### Selection of a crystal with a target maximum zone-centre phonon frequency without LO shift from crystals of space group P-42m

Calculations with MACE-MPA-0 in MACE 0.3.16 are used to identify which of 12 crystals of space group P-42m has a maximum zone-centre phonon frequency without LO shift of 667.2 cm⁻¹, within 20.0 cm⁻¹. The candidates are treated one at a time.

The table below gives, for each candidate, the bulk modulus from earlier calculations.

| candidate | bulk modulus (GPa) |
|---|---|
| Si6SnC | 74 |
| AlGaB2N4 | 230 |
| Al5Ga3Au4 | 91 |
| CaCdHg6S8 | 46 |
| Si14GeC | 75 |
| AlIn6BN8 | 132 |
| Au8SO3 | 75 |
| ScAl2GaN4 | 174 |
| CaBe6CdS8 | 71 |
| AlGaIn2Sb4 | 46 |
| ScIn6BN8 | 120 |
| AlGaB2As4 | 79 |

Earlier results for crystals of space group P-42m show that those with a higher bulk modulus mostly have a higher maximum zone-centre phonon frequency without LO shift. This guides the choice of candidates. For AlIn6BN8, the first candidate, the calculated maximum zone-centre phonon frequency without LO shift is 714.7 cm⁻¹. Since the value is too high, a candidate with a lower bulk modulus follows, namely ScIn6BN8 with 120 GPa. The calculation gives 696.1 cm⁻¹. A straight line through the last two results puts the target at a bulk modulus of about 101 GPa. Of the remaining candidates, Al5Ga3Au4 comes nearest (91 GPa), and it gives 284.5 cm⁻¹. The search ends here without a match. Taken together with the guiding rule, the results so far place the bulk modulus of the wanted crystal between 91 GPa and 120 GPa, yet none of the untried candidates falls in this interval. The closest result, obtained after three runs, was that of ScIn6BN8, at 696.1 cm⁻¹.